The volume per atom of Ti2SiGe3 (C222) is to be brought to 15.70 Å³, within 0.05 Å³, by choosing the biaxial strain in the (001) plane. MACE-MPA-0 calculations in MACE are used. Calculations are available only at -2, -1, 0, +1 and +2 %.

At 0 %, the first result is 15.55 Å³.

The result so far was too low. Since stretching a crystal usually gives it more volume, the next run used +1 %. It gave 15.78 Å³.

No available setting met the tolerance. The target of 15.70 Å³ lies between the results for 0 % and +1 %, but neither is close enough. The closer result came from +1 %, with 15.78 Å³. A straight line between the two results reaches 15.70 Å³ at about +0.7 %.